**A wanted shear modulus sought among crystals of three elements**

To identify which of 12 crystals of three elements reaches a shear modulus of 19.96 GPa, within 3.00 GPa, the candidates are calculated in turn with PBEsol in VASP. For each candidate, the volume per atom from earlier calculations is shown in the table.

| candidate | volume per atom (Å³) |
|---|---|
| NiAg5Sn2 (Pmm2) | 17.17 |
| CdPbS2 (C2/m) | 22.69 |
| AlRu2Mo (P4/mmm) | 13.88 |
| Al6Sb5As (P31m) | 28.14 |
| CdPtPb (half-Heusler) | 22.99 |
| Zr2TiSi2 (P4/mbm) | 17.26 |
| LiMg2Ag3 (P-3m1) | 16.94 |
| La3InN (Pm-3m) | 25.97 |
| CsMgBi (P4/nmm) | 37.39 |
| WMoN2 (P-3m1) | 9.89 |
| Al4As3P (Amm2) | 22.28 |
| Ba3CdF8 (Pm-3m) | 17.53 |

Earlier results for crystals of three elements indicate that a larger volume per atom mostly comes with a lower shear modulus, and the candidates are chosen with this in mind.

A shear modulus of 28.81 GPa is obtained for the first candidate, CdPbS2.

The value lies above the target. The next candidate, CdPtPb, has a larger volume per atom (22.99 Å³) and yields 21.81 GPa.

This crystal matches the target of 19.96 GPa, and the search is stopped.